The aim here is to find which of 12 crystals that contain europium has a density of 8.459 g/cm³ within 0.100 g/cm³, calculating the density with PBEsol in VASP for one candidate at a time. The candidates are listed below together with their mean atomic mass, known in advance.

```
candidate          structure  mean atomic mass (u)
EuNiAgP2               I-4m2                  76.1
EuAgSb              P6_3/mmc                 127.2
EuIn2Ge2                P4mm                 105.4
Eu2Cl3F                Pn-3m                  71.5
EuNbO3      cubic perovskite                  58.6
Eu2AuPt              Heusler                 174.0
Eu2AlPd2                Fdd2                 108.7
LaEuP2O8               I-4m2                  40.1
Li2Eu            cubic Laves                  55.3
LaEuAl6Ru4            P6/mmm                  71.4
EuSnCl2O2               P4mm                  62.3
EuH2                fluorite                  51.3
```

Since earlier results for crystals that contain europium mostly pair a higher mean atomic mass with a higher density, candidates were chosen with this in mind.

For Eu2AlPd2, the first candidate, the calculated density is 8.243 g/cm³. The value is too low, which points to a crystal with a higher mean atomic mass, and EuAgSb, whose mean atomic mass is 127.2 u, yields 8.406 g/cm³. This is the crystal that was sought, and the search ends here.